The aim was to find the biaxial strain in the (001) plane at which Si3GeO8 (Cmmm) attained a band gap of 3.5 eV within 0.1 eV. Calculations were performed with PBEsol in GPAW. Only the settings -1.5, 0, +1.5 and +3 % were available for the calculations.

The starting point was +1.5 %, with a result of 3.7 eV. With the value above the target and only one run available, the direction was unknown. A second run at 0 % gave 3.9 eV. A linear estimate from the last two runs placed the target near +3.0 %. The run at +3 %, the closest available setting, yielded 3.5 eV. The result was accordingly accepted as matching the target of 3.5 eV, and the search was stopped.